Our aim is an in-plane stress of 0.44 GPa for K2OsBrCl5 (I4mm), within 0.06 GPa. The setting to vary is the biaxial strain in the (001) plane, and each run is a PBE calculation in VASP. Runs can be done at -3, -1.5, +1.5 and +3 %, but not at any setting in between or beyond.

We start at -3 % and get -0.71 GPa. Physics helps here: more stretching needs more tensile stress. As the current value is too low, we move to +1.5 %. The result is 0.23 GPa.

A linear estimate from the last two runs points to about +2.5 %. We use +3 %, the nearest setting we can run, and obtain 0.42 GPa. This result is close enough, so no further runs are needed.